At which strain along [100] under uniaxial stress does the density of Al3Ga5Sb4As4 (Cm) come to 5.05 g/cm³, within 0.01 g/cm³? Calculations with LDA, run in VASP 6.6.1, are used to answer this. The available settings are limited to -1, 0, +1 and +2 %.

The search begins at 0 %, which gives 5.02 g/cm³.

So far the result is too low. It is known that stretching a crystal usually lowers its density. The next setting was therefore -1 %, which gave 5.05 g/cm³.

The target is met at -1 %, with 5.05 g/cm³, after two runs.